Finding a crystal with a wanted minimum direct gap among crystals of two elements

Among 8 crystals of two elements, which has a minimum direct gap of 1.3 eV? We accept a deviation of 0.1 eV. The minimum direct gap comes from WC calculations in Quantum ESPRESSO, one candidate at a time. LDA was used for the relaxation that preceded these calculations. As a guide, here is the known mean atomic mass of every candidate.

| candidate | mean atomic mass (u) |
|---|---|
| CaH2 (rutile) | 14.0 |
| Si3N4 (P31c) | 20.0 |
| MgH2 (rutile) | 8.8 |
| Si7Ge (R3m) | 33.7 |
| SiO2 (Cc) | 20.0 |
| In2S3 (R-3c) | 65.2 |
| SrH2 (rutile) | 29.9 |
| HgH2 (rutile) | 67.5 |

A guide for crystals of two elements: when the mean atomic mass is higher, the minimum direct gap is mostly smaller. Earlier results show this. First comes CaH2, with a result of 2.5 eV. Since the value is too high, the next candidate has a higher mean atomic mass. That is SrH2, with 29.9 u. Its result is 2.2 eV. That is too high. So we take a crystal with a higher mean atomic mass: Si7Ge, at 33.7 u. It gives 1.3 eV. Si7Ge gives 1.3 eV and so meets the target. That took three runs.